To identify the share of Zn replaced by Cd giving a band gap of 0.693 eV (tolerance 0.040 eV) for ZnSe (zinc blende), we performed PBEsol calculations in VASP 6.6.1 at several settings. Runs are available at 0, 25, 50, 75 and 100 % and at no other settings.

A calculation at 75 % gives a value of 0.615 eV.

This is too low, and since a single run does not indicate which direction to take, a second run was performed at 25 %. It gives 0.974 eV.

The target therefore lies between the results at 25 % and 75 %, so 50 %, which lies between them, was tried next. It gives 0.719 eV.

As this falls within the tolerance, the search stops, having taken three runs in total.

All runs described above are summarised below, in the order in which they were performed.

| share replaced (%) | band gap (eV) |
|---|---|
| 75 | 0.615 |
| 25 | 0.974 |
| 50 | 0.719 |